The question addressed here is what biaxial strain in the (10-10) plane gives Si3Ge (P3m1) a strain normal to the plane of 0.7 %, to within 0.1 %. Each step is a calculation with PET-OMat-S, carried out in UPET. The available settings are limited to -2, -1, +1 and +2 %.

A first calculation at +2 % returns -0.9 %. The current value is too low, and a crystal that is stretched in a plane usually gets thinner across it. The search therefore continued with -1 %, which produced 0.5 %. That moved towards the target without reaching it. Going further, to -2 %, yields 1.0 %. Between the neighbouring settings -2 % and -1 % the result passes through 0.7 %, but no available setting lands within the tolerance. The best is -1 %, which gave 0.5 %. By linear interpolation the target would be reached at about -1.4 %.